# Searching among crystals that contain arsenic for a crystal with a chosen band gap

Among 11 crystals that contain arsenic, one with a band gap of 1.20 eV within 0.05 eV is sought. The calculations use AM05 in ABINIT 10.8.3, one candidate at a time. These results rest on structures relaxed earlier with r2SCAN. Below, each candidate is listed with its known mean atomic mass.

| candidate | structure | mean atomic mass (u) |
|---|---|---|
| In5As4P | I-4m2 | 90.5 |
| Al3AsP2 | I-4m2 | 36.3 |
| AlInAsP | R3m | 61.9 |
| TlAsS2 | R-3m | 85.9 |
| In5SbAs4 | I-4m2 | 99.6 |
| RuAs | NiAs type | 88.0 |
| Al5InSb4As2 | P3m1 | 73.9 |
| Ga5InSb4As2 | P3m1 | 91.7 |
| Al2Ga3As5 | I-4m2 | 63.8 |
| In3AsP2 | I-4m2 | 80.2 |
| B2AsP | P-4m2 | 31.9 |

For crystals that contain arsenic, earlier results indicate that band gap mostly falls where mean atomic mass is higher. The search uses this to pick candidates.

For the first candidate, Al3AsP2, the band gap comes out at 1.42 eV. Too high. Next is AlInAsP, whose mean atomic mass of 61.9 u is higher, with a result of 1.17 eV. Here the result is within the tolerance around the target 1.20 eV, so this is the crystal sought.